## Screening crystals that contain gallium for formation energy

The task is to find a crystal with a formation energy of −1.057 eV/atom, within 0.030 eV/atom, among 8 crystals that contain gallium. The formation energy of each candidate is computed separately with PBE in Quantum ESPRESSO.

For all candidates, the mean atomic mass is available beforehand:

| candidate | structure | mean atomic mass (u) |
|---|---|---|
| AlGa5Sb3As2P | Pm | 76.81 |
| Ga2InP3 | Imm2 | 57.86 |
| AlGa4Sb5 | R3m | 91.47 |
| ScGaCu2O4 | P2/m | 38.22 |
| Al2GaN3 | Pm | 27.62 |
| Al2GaInN4 | Pm | 36.82 |
| Ga5AsN4 | I-4m2 | 47.96 |
| YScAl2Ga4N8 | I-4m2 | 36.17 |

In earlier results for crystals that contain gallium, crystals with a higher mean atomic mass mostly have a higher formation energy. This rule, which applies to crystals that contain gallium, directs the search.

The first candidate is Ga2InP3. Its formation energy comes out as −0.353 eV/atom.

This result is too high. A crystal with a lower mean atomic mass is tried next. That is Al2GaN3, with a mean atomic mass of 27.62 u. It gives −1.058 eV/atom.

The condition is satisfied, and the search is complete after two runs.